The search looks among 9 crystals of space group I-4 for one with a refractive index at 589 nm with excitons of 2.24 ± 0.01. Candidates are calculated one by one with HSE06+BSE in VASP. The geometries come from a prior relaxation with r2SCAN.

The mean atomic mass of each candidate is already known and listed below.

```
candidate	mean atomic mass (u)
Zr2TiGeO8	35.91
YScV2O8	30.31
HfGe5N8	46.69
Na2BeSnS4	37.74
Zr2SiGeO8	34.26
Mg2SiGeN4	25.67
YScNb2O8	37.31
Ba2SiGeN4	53.93
Sr2SiGeN4	41.50
```

Among crystals of space group I-4, a higher mean atomic mass has mostly gone with a higher refractive index at 589 nm with excitons in earlier results, and the search uses this as a guide.

1. The search begins with Ba2SiGeN4, which gives 2.52.
2. To bring the value down, YScV2O8 is chosen for its lower mean atomic mass of 30.31 u. It yields 2.33.
3. The result exceeds the target. Moving to a lower mean atomic mass, we take Mg2SiGeN4 (25.67 u), which gives 2.24.

This crystal fits the requirement within the tolerance, which completes the search after three runs.